# Biaxial strain in the (0001) plane as a route to a target transverse speed of sound in ScGaN2 (R-3m)

Calculations with PBEsol in Quantum ESPRESSO 7.5 are used to find at which biaxial strain in the (0001) plane the transverse speed of sound of ScGaN2 (R-3m) comes to 4.20 km/s, within 0.01 km/s. Runs could be performed at -0.5, 0, +0.5 and +1 % and at no other settings.

The first run, at 0 %, gives 4.28 km/s. Too high as it stands, the result leaves the direction open, so the next run is placed at +0.5 %. It gives 4.20 km/s. That result is within the tolerance, and no further runs were needed.